For MgZnO2 (Pm), the biaxial strain in the (010) plane that gives a density of 4.299 g/cm³, within 0.006 g/cm³, is sought with PBEsol calculations in VASP 6.6.1. Available settings for runs: -1, 0, +1 and +2 %, and none in between.

The first run, at 0 %, gives 4.260 g/cm³.

The current value is too low. As stretching a crystal usually lowers its density, the search steps to −1 % and obtains 4.299 g/cm³. That is close enough to 4.299 g/cm³, within tolerance, so no further run is made.